This entry determines, by calculations with SOGGA in VASP 6.6.1, the share of Hf replaced by W that brings the lattice parameter c of HfO2 (P4_2/nmc) to 5.1133 Å within 0.0040 Å. Results can be obtained at 0, 6.25, 12.5 and 25 % and at no other setting.

A first run at 25 % gives 5.0279 Å. The search began at the end of the range. That first value was too low. So the remaining settings all lie on one side. Next comes 6.25 %, which gives 5.0894 Å. The previous step moved towards the target without reaching it. Continuing to 0 % yields 5.1148 Å. That result lies within the tolerance, and the search is complete.